Reaching a chosen in-plane stress in CdTe (P3_121) by adjusting biaxial strain in the (0001) plane

Our aim is to tune the biaxial strain in the (0001) plane until the in-plane stress of CdTe (P3_121) equals -0.45 GPa within 0.06 GPa, with every step computed using Stillinger-Weber in LAMMPS 22 Jul 2025. For this question we are restricted to runs at -1.5, -0.75, +0.75 and +1.5 %.

The search opens with a run at -0.75 %, and the result is -0.29 GPa.

The result up to this point is too high. It is known that more stretching needs more tensile stress, so the setting has to be shifted accordingly, and with -1.5 % the calculation gives -0.57 GPa.

In the end, no setting qualifies. The target of -0.45 GPa falls between the results for the adjacent settings -1.5 % and -0.75 %, and both lie outside the tolerance. The closest result belongs to -1.5 %, namely -0.57 GPa, and linear interpolation between the two indicates that the target would be met at about -1.18 %.